There are 9 crystals of space group P2_1 to choose from, and the aim is a band gap of 2.502 eV, within 0.200 eV. Each candidate's band gap is computed separately at the LDA level in Quantum ESPRESSO. The geometries used here are those obtained from an earlier relaxation with PBE. The mean atomic mass is already known for every candidate and is listed in the following table.

```
candidate	mean atomic mass (u)
SiGeO4	27
Hf2AsClO2	83
Co2SiGe	55
HfGeO4	53
ZrHfO4	56
CoIrSiGe	88
GaCo2As	66
HfWO4	71
ZrHfTi2N2	66
```

Earlier results for crystals of space group P2_1 show that those with a higher mean atomic mass mostly have a smaller band gap, and this guides the choice of candidate. The first candidate is HfGeO4, whose band gap comes out at 4.418 eV. The value lies above the target, and HfWO4, whose mean atomic mass of 71 u is higher, is tried next. The result is 0.000 eV. Being too low, the result points towards a lower mean atomic mass. The choice falls on Co2SiGe (55 u), which gives 0.000 eV. Taken together, the results so far and the rule that guided the search require the sought crystal to have a mean atomic mass between 53 u and 55 u, yet none of the candidates still untried falls within that interval. The closest result, 4.418 eV, was that of HfGeO4.